At what biaxial strain in the (0001) plane does the band gap of W2SeS3 (P3m1) reach 0.832 eV within 0.006 eV? Runs with PBE+D3(BJ) in GPAW 26.7.0 settle this. Calculations are available only at -2.4, -1.2, 0, +1.2 and +2.4 %, so the answer must be chosen from these settings.

The search begins at 0 % with a value of 0.818 eV. The result lies below the target, but one run cannot tell which way the setting should move. A run at +2.4 % gives 0.518 eV.

Because the value moved the wrong way, the direction is reversed and −1.2 % is tried, giving 0.834 eV. The result is within the tolerance, which ends the search after three runs. An interpolation between runs gives about −1.05 % as the setting for exactly 0.832 eV.

For reference, the runs described above are listed below in the order of execution.

```
strain (%),band gap (eV)
0,0.818
2.4,0.518
-1.2,0.834
```